**Search for a target mean nearest-neighbour distance among crystals of space group Amm2**

We looked for a mean nearest-neighbour distance of 2.46 Å, within 0.02 Å, among 9 crystals of space group Amm2. One candidate at a time was calculated with SevenNet-l3i5 in SevenNet.

The mean atomic mass of each candidate is already known and is listed below.

<table>
<tr><th>candidate</th><th>mean atomic mass (u)</th></tr>
<tr><td>Zr3Cu2Pd2Si2</td><td>74.42</td></tr>
<tr><td>K2NaLiTa4O12</td><td>51.20</td></tr>
<tr><td>Zn3CdS3O</td><td>52.59</td></tr>
<tr><td>Zn4SeO3</td><td>48.56</td></tr>
<tr><td>NaTaO3</td><td>50.39</td></tr>
<tr><td>LiTaO3</td><td>47.18</td></tr>
<tr><td>SnTeO5</td><td>46.62</td></tr>
<tr><td>KTaO3</td><td>53.61</td></tr>
<tr><td>Fe3Co4Ni</td><td>57.74</td></tr>
</table>

The search is guided by a trend seen in earlier results for crystals of space group Amm2. In these, a higher mean atomic mass is mostly accompanied by a larger mean nearest-neighbour distance.

1. We started with K2NaLiTa4O12, which gave 2.07 Å.
2. The value was too low. The next candidate, Zr3Cu2Pd2Si2, has a higher mean atomic mass of 74.42 u, and it gave 2.56 Å.
3. Since the value was above the target, we chose a crystal with a lower mean atomic mass. The choice was KTaO3, at 53.61 u, which gave 2.15 Å.
4. Since the value was below the target, we chose a crystal with a higher mean atomic mass. The choice was Fe3Co4Ni, at 57.74 u, which gave 2.45 Å.

It is therefore the crystal that was looked for. The search required four runs.